## Dependence of the lattice parameter a of ScInN2 (P3m1) on share of In replaced by Ga

The share of In replaced by Ga at which the lattice parameter a of ScInN2 (P3m1) reaches 3.42 Å, within 0.01 Å, is sought by calculations with r2SCAN+D3(BJ) in the unnamed plane-wave code. Calculations can be carried out at 0, 33.3, 66.7 and 100 % and at no other settings.

The first run, at 0 %, gives 3.54 Å. 66.7 % was chosen next and gave 3.42 Å. It was selected because the first run, made at an extreme setting, gave a value that was too high, which leaves only the settings on one side. The result is close enough to 3.42 Å, so the search is ended. In total, two runs were made.